This search finds the biaxial strain in the (001) plane that brings the mean nearest-neighbour distance of ZrSi2GeO8 (C2/m) to 1.8420 Å, with a tolerance of 0.0006 Å. All runs were done with PBEsol in CP2K. Only the settings 0, +0.8, +1.6 and +2.4 % can be used here, so any value in between has to be judged from these runs.

Run 1 is at +1.6 % and yields 1.8458 Å. At this point the result is too high. It is known that stretching a crystal usually moves its atoms apart. Following that, the next run uses +0.8 %, and the value there is 1.8417 Å.

That meets the target within the tolerance, which ends the search after two runs. An interpolation between the runs places an exact 1.8420 Å at about +0.859 %.